### Reaching a chosen density in KI (rock salt) by adjusting share of K replaced by Rb

The question here concerns KI (rock salt): what share of K replaced by Rb brings its density to 3.63 g/cm³, give or take 0.02 g/cm³? Calculations with PET-OMAD-S, carried out in UPET 0.3.1, provide the answer. The settings available for the runs are limited to 0, 25, 75 and 100 %.

The search opens with a run at 75 %, and the result is 3.53 g/cm³. This is too low, and a single run does not tell us which way to move, so a second run is made at 0 %. It gives 3.21 g/cm³. A straight line through the last two runs reaches the target at about 98 %. The nearest available setting is 100 %, and there the result is 3.63 g/cm³. The result is close enough to the target value of 3.63 g/cm³ to fall within the tolerance, and the search is complete after three runs.